The question was which of these 11 crystals with the half-Heusler structure has a density of 6.5 g/cm³, give or take 0.3 g/cm³. I ran the candidates one by one with SevenNet-l3i5 in SevenNet. Here are the candidates with their known mean atomic masses:

```
candidate  mean atomic mass (u)
DyPdBi                   159.30
MnAgSi                    63.63
HoPtBi                   189.66
HgPtSi                   141.25
MnNiSb                    78.46
ZnPtSi                    96.18
LiPtSi                    76.70
CdPtSi                   111.86
RbAgSe                    90.77
PtIrSi                   138.46
CaMgGe                    45.67
```

Among crystals with the half-Heusler structure, a higher mean atomic mass mostly goes with a higher density. That guides the choice here.

First up was HoPtBi. The result was 12.4 g/cm³. The result was above the target. So I went to a lower mean atomic mass and chose CdPtSi (111.86 u). That gave 9.5 g/cm³. Too high. Next was LiPtSi, with a lower mean atomic mass of 76.70 u. The result was 8.1 g/cm³. The value was too high, so the next candidate needed a lower mean atomic mass. MnAgSi has 63.63 u. Its result was 5.8 g/cm³. I stopped the search after four runs. We were aiming at 6.5 g/cm³, and the crystal did not turn up. From the results and the search rule, its mean atomic mass should be between 63.63 u and 76.70 u. There is no untried candidate in that range. The nearest result was for MnAgSi, at 5.8 g/cm³.